We search 10 crystals that contain lead for a minimum direct gap of 2.3 eV, within 0.1 eV. Candidates are calculated one by one with HSE06 in the unnamed code. The structures were relaxed beforehand with PBEsol.

We already have the mean atomic mass for all candidates. The table lists it.

| candidate | mean atomic mass (u) |
|---|---|
| Ba3ZrPb2O9 (P-3m1) | 70.8 |
| ZrTiPb2O6 (Pmm2) | 64.9 |
| SiGeSnPbO8 (Imm2) | 46.2 |
| Sn3PbO8 (Cmmm) | 57.6 |
| PbTiO3 (cubic perovskite) | 60.6 |
| PbSe (rock salt) | 143.1 |
| Sn2Pb3Te4Se (I4mm) | 144.8 |
| SrCaTiPbO6 (I-4) | 47.9 |
| CsPbI3 (cubic perovskite) | 144.2 |
| SnPb3Te2Se2 (R3m) | 144.2 |

For crystals that contain lead, earlier results show that a higher mean atomic mass mostly goes with a smaller minimum direct gap. This guides the choice.

1. We start with Sn3PbO8, which gives 1.8 eV.
2. This lies below the target. We move to a lower mean atomic mass and pick SiGeSnPbO8 (46.2 u). It gives 2.2 eV.

This crystal fits. No further candidate is needed.